Using PBE+D3(BJ) in VASP 6.6.1, we calculate the band gap of 13 crystals that contain caesium one at a time until one reaches 2.223 eV, within 0.070 eV. The geometries were taken from an earlier relaxation with PBE.

The following table gives the mean atomic mass, already available for all candidates.

```
candidate            mean atomic mass (u)
CsAuI3 (I4/mmm)                     142.1
Cs4PbCl6 (R-3c)                      86.5
CsRbPb2Br6 (P4/mmm)                 111.2
CsBi (P2_1/c)                       170.9
Cs2Tl2Cl3F3 (R3m)                    83.8
Cs3La3Si2I4 (Cc)                    114.9
CsI3 (Pnma)                         128.4
Cs2O (R-3m)                          93.9
Cs2GaAgCl6 (P-3m1)                   65.6
Cs2Au2I3Br3 (Fmm2)                  128.0
Cs2Au2I5Br (Fmm2)                   137.4
CsAuBr3 (I4/mmm)                    113.9
CsTlBrF2 (Imm2)                      91.0
```

Earlier results for crystals that contain caesium show that those with a higher mean atomic mass mostly have a smaller band gap. This trend guides the choice among the candidates.

Starting with Cs3La3Si2I4, we obtain a band gap of 0.638 eV. This is too low, so a crystal with a lower mean atomic mass is chosen next: Cs2GaAgCl6, with a mean atomic mass of 65.6 u. It gives 2.344 eV. This is too high, so a crystal with a higher mean atomic mass is chosen next: Cs2Tl2Cl3F3, with a mean atomic mass of 83.8 u. It gives 2.218 eV. Since this result falls within the tolerance, this is the crystal that was sought, found after three runs.